The task is to find, among 16 crystals of space group P4mm, one with a formation energy of 0.5094 eV/atom within 0.1000 eV/atom. The formation energy is calculated with PBEsol in GPAW, candidate by candidate. Each candidate's mean atomic mass is known beforehand:

| candidate | mean atomic mass (u) |
|---|---|
| Mn2AlGaGe2 | 58.6 |
| BaCd2AsP | 93.6 |
| Mg2MnZnO4 | 29.1 |
| ZnInCdNi | 87.8 |
| Ca2ZrTiO6 | 31.5 |
| CoNiCu3Pt | 83.9 |
| MnFeCo3Pd3 | 75.9 |
| Al3CuPtIr | 88.6 |
| TiWSi2Ge2 | 72.2 |
| Sr2ZrHfO6 | 54.1 |
| Ba2TiPbO6 | 62.6 |
| PtRhIr2 | 170.6 |
| Mn2Zn2SbAs | 72.9 |
| NiPdSiGe | 66.5 |
| In3Au3Bi2N2 | 138.1 |
| TiVCu3Pb3 | 113.9 |

The choice is guided by earlier results for crystals of space group P4mm: there, a higher mean atomic mass mostly means a higher formation energy. The first calculation, for Mg2MnZnO4, gives −1.9848 eV/atom. This is too low, so next is a crystal with a higher mean atomic mass: BaCd2AsP, with 93.6 u. It gives −0.4930 eV/atom. A straight line through the last two results meets the target at a mean atomic mass of about 136.9 u, so we calculate In3Au3Bi2N2, the nearest remaining at 138.1 u, and get 0.4853 eV/atom. This is the crystal that was looked for, and the search ends.